We determine the biaxial strain in the (111) plane at which the density of WS3 (ReO3 type) reaches 4.652 g/cm³ within 0.010 g/cm³, using r2SCAN calculations in VASP 6.6.1. Within this study, simulations are restricted to -2.4, -1.2, 0, +1.2 and +2.4 %.

We start at 0 % and obtain 4.577 g/cm³. Because stretching a crystal usually lowers its density, a result that is too low points to −2.4 % as the next setting. This run gives 4.670 g/cm³. The target lies between the results at −2.4 % and 0 %, so −1.2 % is next. It gives 4.622 g/cm³. The search ends without a match. Results for −2.4 % and −1.2 %, which are adjacent settings, bracket the target of 4.652 g/cm³, but both fall outside the tolerance. Of the two, −2.4 % comes closest at 4.670 g/cm³. Linear interpolation places the target near −2.0 %.